The question is at which pressure the lattice parameter a of TiTaNb2N4 (P4/mmm) reaches 3.115 Å, to within 0.001 Å. Calculations with UPET at the PET-OMat-S level are used to answer it. Calculations are, however, available only at 0, 1.5, 3, 4.5 and 6 GPa, so the answer must be drawn from these settings alone.

We begin at 1.5 GPa, which gives 3.111 Å. Because pressure usually shortens the lattice parameters, a value that is too low indicates which side of the range to explore. The next run, at 0 GPa, yields 3.117 Å. No setting meets the requirement. The target of 3.115 Å lies between the results for 0 GPa and 1.5 GPa, which are neighbouring settings, but neither result is within the tolerance. The closer of the two is 0 GPa, with 3.117 Å. Linear interpolation between them reaches the target at about 0.5 GPa.